For W2Se3S (Pmn2_1), the question is which biaxial strain in the (001) plane gives a volume per atom of 17.6 Å³, to within 0.1 Å³. It is answered with GFN1-xTB calculations in tblite. The available settings are limited to -2.25, -1.5, -0.75 and 0 %.

Starting at 0 % gives 18.3 Å³.

So far the value is too high. It is known that stretching a crystal usually gives it more volume. Accordingly, -0.75 % is tried next and gives 18.1 Å³.

Drawing a straight line through the last two results gives about -2.63 %, so the next run is at -2.25 %, the nearest setting. It gives 17.6 Å³.

This is within the tolerance, so the search ends.